Dependence of the density of GeSnO4 (Cmmm) on strain along [100] under uniaxial stress

For GeSnO4 (Cmmm), the strain along [100] under uniaxial stress yielding a density of 6.694 g/cm³ to within 0.005 g/cm³ is sought. PET-MAD-S 1.6+D3(BJ) calculations with UPET are used for this purpose. The search was confined to the discrete settings -0.8, 0, +0.8 and +1.6 %.

An initial run at +0.8 % yields 6.628 g/cm³. Because stretching a crystal usually lowers its density and the current value was too low, 0 % was chosen for the next run, giving 6.662 g/cm³. The target is estimated at roughly -0.75 % by a straight line through the last two points. The calculation is performed at the nearest available setting, -0.8 %, giving 6.696 g/cm³. The target of 6.694 g/cm³ is thus met at -0.8 %, with 6.696 g/cm³, after three runs.

The calculations described above are collected below, ordered as they were performed.

| strain (%) | density (g/cm³) |
|---|---|
| 0.8 | 6.628 |
| 0 | 6.662 |
| -0.8 | 6.696 |